The strain along [001] under uniaxial stress that gives TiO2 (Pbcn) a chosen band gap

This search looks for the strain along [001] under uniaxial stress that brings the band gap of TiO2 (Pbcn) to 2.63 eV. A deviation of up to 0.01 eV is accepted. All runs use PW91 in GPAW 26.7.0. Structural relaxation was done separately, using PBE. Only the settings -0.8, 0, +0.8 and +1.6 % were available for the runs.

The starting point is +1.6 %. It gives 2.51 eV.

Since the first setting lies at one end of the range, a result that is too low leaves only one side open. The search moves to 0 %. This run gives 2.59 eV.

Fitting a straight line to the last two runs points to about −0.80 %. We take −0.8 % as the nearest option. The result is 2.63 eV.

The result falls within the tolerance. In total, the search took three runs.